## Effective electron mass across crystals of three elements: finding a match to the target

The aim is to find, among 10 crystals of three elements, a crystal whose effective electron mass is 0.49 mₑ to within 0.04 mₑ. Each candidate is calculated in turn with r2SCAN using VASP 6.6.1.

Earlier calculations already give the minimum direct gap for every candidate, as listed here:

```
candidate  structure  minimum direct gap (eV)
CaZn5O6         P3m1                      1.2
CaSiN2         I-42d                      4.7
Cu3AgCl4       P-43m                      0.8
ZrSnS4         P-4m2                      1.3
MgZn4O5         R-3m                      2.0
HfSiO4       P-42_1m                      3.7
CsRbH2        P4/mmm                      2.5
Si4SnC5           Cm                      1.7
CsAuSe          Cmcm                      2.3
ZrGeO4          Cmmm                      1.9
```

For crystals of three elements, earlier results show that the effective electron mass is mostly larger where the minimum direct gap is larger, so the search follows that trend. Starting with ZrGeO4, the calculation gives 0.40 mₑ. The result is too low, so a crystal whose minimum direct gap is larger comes next. That is MgZn4O5 (2.0 eV), which gives 0.25 mₑ. This is a step away from the target for MgZn4O5, which the rule of thumb did not predict, so the minimum direct gap is not the whole story. The search continues with the remaining candidates. As the result lies below the target, the search continues with CsRbH2, where the minimum direct gap is larger at 2.5 eV, and obtains 0.49 mₑ. This is the one we were after, which ends the search after three runs.